## Screening crystals that contain carbon by band gap

The question is which of 9 crystals that contain carbon has a band gap of 1.12 eV, to within 0.06 eV. The band gap is calculated for one candidate at a time with GPAW at the PBEsol+D3 level.

The table below lists the mean nearest-neighbour distance of each candidate, taken from calculations carried out previously.

```json
[
  {"candidate": "Si3Ge2SnC2 (P3m1)", "mean nearest-neighbour distance (Å)": 2.07},
  {"candidate": "SiC3 (P-4m2)", "mean nearest-neighbour distance (Å)": 1.68},
  {"candidate": "GeC3 (P-4m2)", "mean nearest-neighbour distance (Å)": 1.71},
  {"candidate": "SiC (rock salt)", "mean nearest-neighbour distance (Å)": 2.02},
  {"candidate": "Si2GeC (Pmm2)", "mean nearest-neighbour distance (Å)": 2.07},
  {"candidate": "SiC (P6_3mc)", "mean nearest-neighbour distance (Å)": 1.88},
  {"candidate": "GeC (zinc blende)", "mean nearest-neighbour distance (Å)": 1.98},
  {"candidate": "SiC (zinc blende)", "mean nearest-neighbour distance (Å)": 1.89},
  {"candidate": "GeSn2C (Pmm2)", "mean nearest-neighbour distance (Å)": 2.23}
]
```

Earlier results for crystals that contain carbon show that those with a larger mean nearest-neighbour distance mostly have a smaller band gap, and this guides the choice of candidate.

1. We begin with SiC (rock salt), which gives 0.00 eV.
2. The value lies below the target, and GeC3, whose mean nearest-neighbour distance of 1.71 Å is smaller, is tried next. The result is 1.17 eV.

This is the crystal that was looked for, and no further candidates need be examined.